The aim is to find, among 10 films that contain selenium, one with an ionisation energy of 6.37 eV, within 0.07 eV. Candidates are calculated one at a time with LDA in VASP. Earlier calculations give the band gap for each candidate, as listed below.

| candidate | crystal structure | film | band gap (eV) |
|---|---|---|---|
| Cd2TeSe(11-20) | P3m1 | 11.0 Å | 1.215 |
| SnPb4Se5(100) | I4/mmm | 8.5 Å | 0.656 |
| K2Se3(110) | Cmc2_1 | 17.9 Å | 0.783 |
| MgHgSe2(11-20) | P3m1 | 8.5 Å | 1.432 |
| Si5Se2O8(001) | – | 9 Å, Se at the surface | 2.187 |
| Zn4SeS3(11-20) | P3m1 | 3.8 Å | 2.995 |
| GaTlSe2(100) | I4/mcm | 15.6 Å | 0.404 |
| Li2Bi2Se3S(100) | Imm2 | 14.0 Å | 0.683 |
| ScIn3Te2Se2(100) | – | 8 Å, Se at the surface | 0.818 |
| Mg4Se3S(11-20) | R3m | 10.3 Å | 2.732 |

Among films that contain selenium, a larger band gap has mostly gone with a higher ionisation energy in earlier results. The search uses this as a guide. SnPb4Se5(100) is the first candidate. Its ionisation energy is 4.65 eV. Too low. Next comes Mg4Se3S(11-20), whose band gap is larger at 2.732 eV, and it gives 6.36 eV. This meets the target: Mg4Se3S(11-20) gives 6.36 eV, after two runs.